This search looks among 11 crystals that contain magnesium for one with a shear modulus of 36.68 GPa, within 1.00 GPa. Candidates are calculated one by one with SevenNet-0 in SevenNet.

The table below shows the formation energy for each candidate. The values come from earlier calculations.

```
candidate       structure  formation energy (eV/atom)
CaMg2ZnCd2O6           Cm                      -1.924
Mg3Sc2Al3InO12         Cm                      -2.893
Mg3ZnO4             Pm-3m                      -2.386
MgZnCd3Te5            R3m                      -0.563
Mg2Zn3Cd3O8          P3m1                      -1.569
Mg3ZnSe4            Pm-3m                      -1.014
MgZnGeSnO6             R3                      -1.852
CaMgCdO3             C2/m                      -2.166
MgZn2Cd3O6             Cm                      -1.446
Mg3ZnS4             Pm-3m                      -1.185
MgZnCdO3             P3m1                      -1.672
```

Among crystals that contain magnesium, a higher formation energy mostly goes with a lower shear modulus. This follows from earlier results and guides the search.

First, MgZnCdO3 is calculated. The result is 51.74 GPa.

The value exceeds the target. Mg3ZnSe4, whose formation energy is higher at -1.014 eV/atom, is calculated next. It gives 32.63 GPa.

A straight line through the last two points suggests a formation energy of about -1.153 eV/atom. The candidate left that comes nearest is Mg3ZnS4, with -1.185 eV/atom. It gives 36.32 GPa.

This is the crystal we were looking for. No more candidates are needed.